# Which of the crystals that contain niobium has the wanted Young's modulus

We searched 13 crystals that contain niobium for one with a Young's modulus of 436 GPa, within 10 GPa, computing the Young's modulus of each candidate in turn with PET-MAD-S 1.6 in UPET 0.3.1. Earlier calculations provide the formation energy for the candidates, as summarised in the table.

```json
[
  {"candidate": "HfNb3N4", "structure": "Pmm2", "formation energy (eV/atom)": -1.4999},
  {"candidate": "TaNb3Ge2Se2", "structure": "C2", "formation energy (eV/atom)": -0.5492},
  {"candidate": "TaNbN", "structure": "P31m", "formation energy (eV/atom)": -1.0546},
  {"candidate": "NbW3Si6Ge2", "structure": "Cm", "formation energy (eV/atom)": -0.2347},
  {"candidate": "NbV8MoSi6", "structure": "I-42m", "formation energy (eV/atom)": -0.5592},
  {"candidate": "Nb3V2CN4", "structure": "Amm2", "formation energy (eV/atom)": -1.1395},
  {"candidate": "Ta2NbRu4W", "structure": "P4mm", "formation energy (eV/atom)": -0.1902},
  {"candidate": "Hf3Ta2NbC6", "structure": "C2/m", "formation energy (eV/atom)": -0.9474},
  {"candidate": "HfNb3N4", "structure": "C2/m", "formation energy (eV/atom)": -1.2504},
  {"candidate": "Hf2Ti3NbN6", "structure": "C2/m", "formation energy (eV/atom)": -1.8214},
  {"candidate": "TaNb2V3N6", "structure": "P31m", "formation energy (eV/atom)": -1.0060},
  {"candidate": "Zr2NbV2Re", "structure": "C2/m", "formation energy (eV/atom)": -0.1916},
  {"candidate": "Nb2AlN3", "structure": "C2/m", "formation energy (eV/atom)": -1.2045}
]
```

Earlier results for crystals that contain niobium show that those with a higher formation energy mostly have a lower Young's modulus, which guides the choice among these candidates.

A first calculation for TaNbN yields a Young's modulus of 257 GPa. This is too low, so we turned to a crystal with a lower formation energy: HfNb3N4 (Pmm2), whose formation energy is -1.4999 eV/atom, gives 432 GPa. That is close enough to the target, 436 GPa, and the search ends with this crystal after two runs.